Target: band gap of SrTe (rock salt) equal to 3.14 eV (tolerance 0.01 eV). Varied: strain along [001] under uniaxial stress. Method: GLLB-SC, GPAW. Input structures: relaxed with PBEsol. No runs are provided outside the set -3, -2, -1 and 0 %.

Run 1: 0 %, result 3.33 eV. −2 % is run second. The first run used an extreme setting and gave too high a value, which leaves only settings on one side. The value for −2 % is 3.21 eV. From the last two points, a straight line predicts the target at about −3.2 %. Running at −3 %, the nearest available value, gives 3.14 eV. This is within the tolerance, and the search ends.